The task is to find the biaxial strain in the (0001) plane at which MgTi4O8 (R-3m) has a strain normal to the plane of −1.17 %, within 0.10 %, using r2SCAN calculations in VASP. Not every setting is open to calculation. Runs can be carried out at -1.6, -0.8, +0.8 and +1.6 % only.

To begin with, a calculation at +0.8 % yields −0.57 %. It is well established that a crystal that is stretched in a plane usually gets thinner across it. Given that the current value is too high, +1.6 % is the natural next choice, and it yields −1.16 %. With that, the target of −1.17 % is met within the tolerance after two runs.